We look for the pressure at which Zr2Ti4NbN7 (R-3m) has a mean nearest-neighbour distance of 2.138 Å, within 0.001 Å. The runs use LDA in SIESTA. Admissible settings: 0, 3, 6 and 12 GPa. No intermediate values can be computed.

At 0 GPa, the first run yields 2.145 Å. The last result is too high, and pressure usually brings the atoms closer together. Accordingly, 6 GPa is tried next. It yields 2.131 Å. A line through the last two points meets the target at about 3.0 GPa. The run at 3 GPa, the nearest setting, yields 2.138 Å. This meets the target 2.138 Å within the tolerance. The search ends, having taken three runs.